At what pressure does the band gap of PtS (P4_2/mmc) reach 1.44 eV, within 0.01 eV? Calculations with HSEsol in VASP 6.6.1 were used to find out. The geometries used here come from an earlier relaxation with PBEsol, not with the method that produced the tabulated values. Calculations are available only at the following settings: 0, 3, 6 and 12 GPa.

At 3 GPa, the starting point, the result is 1.57 eV.

The result lies above the target. To learn which way to move, a second run was made at 12 GPa, and it gives 1.44 eV. That is close enough to the target of 1.44 eV, and the search ends.